Goal: find the pressure that brings the minimum direct gap of BaMnSbF (P4/nmm) to 0.75 eV, give or take 0.01 eV. Method: PBEsol, code: CP2K. Keep in mind that the geometries were taken from an r2SCAN relaxation done beforehand. Calculations can be done at 0, 2, 4 and 8 GPa, and at no other setting.

A first calculation at 0 GPa yields 0.80 eV. With the first run at an end of the range and its value too high, there is just one side left to search. Next in line is 2 GPa, giving 0.75 eV. The result lies within the tolerance, and we stop the search at this point.